Screening crystals of space group P-6m2 for a given lattice thermal conductivity at 300 K

Among 8 crystals of space group P-6m2, which one comes to a lattice thermal conductivity at 300 K of 3.22 W/(m K), within 0.40 W/(m K)? To find out, PBEsol calculations are run in VASP, one crystal at a time.

For each candidate, the Debye temperature is already available from earlier work. The table lists them.

```json
[
  {"candidate": "MgZnO2", "elastic Debye temperature (K)": 507},
  {"candidate": "CsZnAs", "elastic Debye temperature (K)": 220},
  {"candidate": "LaScO3", "elastic Debye temperature (K)": 379},
  {"candidate": "BaLiBi", "elastic Debye temperature (K)": 188},
  {"candidate": "LaLuO3", "elastic Debye temperature (K)": 314},
  {"candidate": "BaLiAs", "elastic Debye temperature (K)": 256},
  {"candidate": "ScGaIn2O6", "elastic Debye temperature (K)": 483},
  {"candidate": "CsZnSb", "elastic Debye temperature (K)": 187}
]
```

The choice is guided by a trend seen earlier for crystals of space group P-6m2. Those with a higher Debye temperature mostly show a higher lattice thermal conductivity at 300 K. For MgZnO2, the first candidate, the result is 28.32 W/(m K). Too high, so a lower Debye temperature is wanted next. CsZnSb, with 187 K, gives 2.10 W/(m K). The linear estimate from the last two results is a Debye temperature of about 201 K. The closest remaining candidate is BaLiBi (188 K). It gives 3.03 W/(m K). Since this lies within the tolerance, the search ends with this crystal.